## Crystals that contain nickel screened by bulk modulus

Here the question is which of 9 crystals that contain nickel reaches a bulk modulus of 175 GPa, give or take 5 GPa. The bulk modulus is computed for one candidate at a time, with MACE-MPA-0 in MACE 0.3.16. For each candidate, the volume per atom is available from earlier calculations:

| candidate | structure | volume per atom (Å³) |
|---|---|---|
| Fe3Ni8Ru | C2/m | 11.487 |
| Al9NiAgIr | P4mm | 14.845 |
| Nb2NiPtSi2 | P2_1/m | 14.454 |
| FeNi3Pt4 | P-4m2 | 13.656 |
| ZnCr2Ni3 | P4/mmm | 11.497 |
| Ti3NiPt2Ge3 | I-4m2 | 17.164 |
| Al2Ni12BiSb | Fmm2 | 12.346 |
| Ni3Cu3Sb2 | P-4m2 | 13.726 |
| Y3Al3NiPd2 | P-6 | 19.811 |

The choice is guided by earlier results for crystals that contain nickel, in which a larger volume per atom mostly goes with a lower bulk modulus.

First, Al9NiAgIr is calculated, with a result of 116 GPa. The result is too low. Going to a smaller volume per atom leads us to ZnCr2Ni3 (volume per atom 11.497 Å³), with a result of 166 GPa. Since the result is below the target, the next candidate should have a smaller volume per atom. We choose Fe3Ni8Ru (11.487 Å³), which gives 209 GPa. The outcome of this search is negative. Based on the results in hand and on the rule that steered the choice of candidates, we expected the right crystal to have a volume per atom somewhere between 11.487 Å³ and 11.497 Å³. The remaining candidates all lie outside that range, so no further run was set up. Of the crystals computed, ZnCr2Ni3 gave the nearest value, 166 GPa.